Adjusting biaxial strain in the (001) plane to reach a set band gap for AlGaO3 (Cm)

At which biaxial strain in the (001) plane does the band gap of AlGaO3 (Cm) reach 3.32 eV, within 0.02 eV? This is answered with PBEsol calculations in VASP. The accessible settings are limited to -4.5, -3, -1.5 and 0 %, and no intermediate values can be run.

Starting at −3 %, the result is 3.41 eV.

To find the direction, a second run is made at −4.5 %, because the first value is too high. The result is 3.51 eV.

Using a straight line through the last two runs, the estimate is about −1.6 %. The nearest setting, −1.5 %, yields 3.31 eV.

This meets the target of 3.32 eV within the tolerance, and no further runs are needed after three runs.